Using GPAW with PBEsol, I searched for the pressure at which the density of MgSiO3 (Cmcm) comes to 4.13 g/cm³, within 0.01 g/cm³. Calculations were possible at 0, 1.5, 3 and 4.5 GPa, and at no other settings.

Starting at 3 GPa gives 4.10 g/cm³. The value so far is too low. Since pressure raises the density, the next run goes to 4.5 GPa, which gives 4.13 g/cm³. Close enough to the target of 4.13 g/cm³. Done after two runs.